For AlGa2InO6 (Cm), we seek the strain along [001] under uniaxial stress at which the transverse strain comes to 0.670 % within 0.070 %, using PBE calculations in VASP 6.6.1. Calculations are available only at -2, -1, +1 and +2 %, so the answer must be chosen from these settings.

The first run, at +2 %, gives −0.689 %. Because a crystal that is stretched in one direction usually shrinks across it, a value that is too low calls for a move to −1 %. That setting gives 0.332 %.

A linear estimate places the target at about −2.0 %. At −2 %, the nearest available setting, the result is 0.657 %. This meets the target of 0.670 % within the tolerance, and no further runs are needed.